Which of these 15 crystals of space group Pm-3n has a minimum optical phonon frequency of 67.7 cm⁻¹, within 4.0 cm⁻¹? I calculated the minimum optical phonon frequency with PBEsol in VASP 6.6.1, one candidate at a time.

The table below gives the volume per atom of each candidate, taken from earlier calculations.

| candidate | volume per atom (Å³) |
|---|---|
| Zr3Sn | 21.60 |
| TaW3 | 16.46 |
| V3Co | 12.09 |
| V3Sn | 14.72 |
| Hf3Ge | 19.29 |
| TaNb3 | 17.97 |
| Nb3Pt | 16.85 |
| Nb3Sb | 17.93 |
| MgO | 14.53 |
| Ta3Sb | 18.01 |
| AgMo3 | 15.50 |
| Cr3Ga | 11.65 |
| MgZr3 | 21.92 |
| OsMo3 | 15.11 |
| V3Si | 12.58 |

Among crystals of space group Pm-3n, a larger volume per atom has mostly gone with a lower minimum optical phonon frequency in earlier results, so I let that guide which candidate to try. For V3Sn, the first one I calculated, the minimum optical phonon frequency is 93.0 cm⁻¹. Above the target, so I went to a larger volume per atom. Nb3Pt (16.85 Å³) gives 68.7 cm⁻¹. This crystal fits the target within the tolerance, and I stopped the search after two runs.